Using PBEsol in GPAW, we look for the strain along [010] under uniaxial stress that brings the minimum direct gap of TaAlO4 (Pbcn) to 3.41 eV, within 0.01 eV. You may choose only among -2, -1, 0, +1 and +2 %, since no other settings can be run.

As a starting point, we take 0 %. The result is 3.35 eV. We are below the target, but one run cannot tell us the direction. A second run at −1 % gives 3.41 eV. Since this is close enough to 3.41 eV, the search is complete.